# Which strain along [0001] under uniaxial stress yields the wanted minimum direct gap in GaAlAs2 (R3m)

At what strain along [0001] under uniaxial stress does the minimum direct gap of GaAlAs2 (R3m) reach 0.9 eV, within 0.1 eV? Calculations with GLLB-SC in GPAW 26.7.0 answer this. PBEsol was used for the relaxation that preceded these calculations. Runs are possible only at -4.5, -3, -1.5 and 0 %.

Start at 0 %. This gives 1.5 eV. The value from the first run is too high. That run used an extreme setting, so every remaining setting lies on one side. We try -3 % next and get 1.1 eV. By a linear estimate, the target lies at about -4.5 %. The closest available setting is -4.5 %, and it gives 0.9 eV. That is within the tolerance, so no further run is needed. Total: three runs.